Calculations with Stillinger-Weber in LAMMPS are used to find at which share of Cd replaced by Zn the Poisson's ratio of Cd5SeS4 (Imm2) comes to 0.35, within 0.01. Only the settings 20, 60, 80 and 100 % can be used.

A first calculation at 60 % yields 0.29. This lies below the target. A second setting, 80 %, is tried to find the direction. The result is 0.32. From a straight line through the last two points, the target lies at about 100 %. The run at 100 % gives 0.35. This lies within the tolerance. The search stops here, after three runs.